# Strain along [001] under uniaxial stress as a handle on the minimum optical phonon frequency of TiO2 (I4_1/amd)

We look for the strain along [001] under uniaxial stress at which TiO2 (I4_1/amd) has a minimum optical phonon frequency of 120.2 cm⁻¹, within 0.6 cm⁻¹, using PET-OMAD-S in UPET 0.3.1. Runs are possible only at the following settings: -2, -1, 0, +1 and +2 %.

The first run, at 0 %, gives 125.1 cm⁻¹.

The result lies too high. A single run shows no direction, so we add one at +1 %, giving 128.7 cm⁻¹.

From the last two runs, a linear estimate places the target at about -1.4 %. At -1 %, the nearest available setting, we obtain 122.0 cm⁻¹.

A straight line through the two latest results hits the target at about -1.5 %. The closest setting is -2 %, with a result of 120.1 cm⁻¹.

This meets the target of 120.2 cm⁻¹ within the tolerance, so no further runs are needed. In total the search took four runs.

For reference, here are all the runs in the order they were carried out.

| strain (%) | min. optical phonon at Γ (cm⁻¹) |
|---|---|
| 0 | 125.1 |
| 1 | 128.7 |
| -1 | 122.0 |
| -2 | 120.1 |